The aim was to find the biaxial strain in the (001) plane for which the in-plane stress of WMo (Cmmm) equals −9.9 GPa to within 0.9 GPa. To this end, PBE calculations were run with VASP 6.6.1. Runs are available at -2, -1, +1 and +2 % only.

Initially, +1 % was used, and 4.4 GPa was obtained. So far the result is too high. It is known that more stretching needs more tensile stress. Accordingly, −1 % is chosen as the next setting, and −4.8 GPa is obtained. According to a straight line through the last two runs, the target lies at about −2.1 %. The closest setting available, −2 %, gave −10.2 GPa. The tolerance is met, and the search is concluded with three runs in total.